**Screening crystals that contain sodium for a target band gap**

The aim is to find, among 10 crystals that contain sodium, one with a band gap of 2.7 eV, within 0.1 eV. We calculate the band gap for one candidate at a time with PBEsol in the unnamed code. From earlier calculations, the candidates have the following values of mean nearest-neighbour distance:

| candidate | mean nearest-neighbour distance (Å) |
|---|---|
| NaIO3 (P6_3) | 1.92 |
| Na3LiC2O6 (P-6m2) | 1.67 |
| Na2TaNbO6 (R3) | 2.01 |
| NaAlO2 (P4_12_12) | 1.89 |
| NaLiCO3 (P6_3/mmc) | 1.66 |
| Na2CO3 (P6_3/mmc) | 1.68 |
| NaTaO3 (cubic perovskite) | 2.14 |
| NaLi3C2O6 (P-3m1) | 1.64 |
| Na2BiSbO4 (C2) | 2.12 |
| NaNbO3 (R3c) | 2.00 |

For crystals that contain sodium, earlier results point to a rule: a larger mean nearest-neighbour distance usually means a smaller band gap. That guides the choice of candidates.

First up is NaTaO3. Its band gap comes out at 2.3 eV. The result is below the target, so the next candidate should have a smaller mean nearest-neighbour distance. Na2TaNbO6, with 2.01 Å, comes out at 2.7 eV. So this is the crystal we were looking for.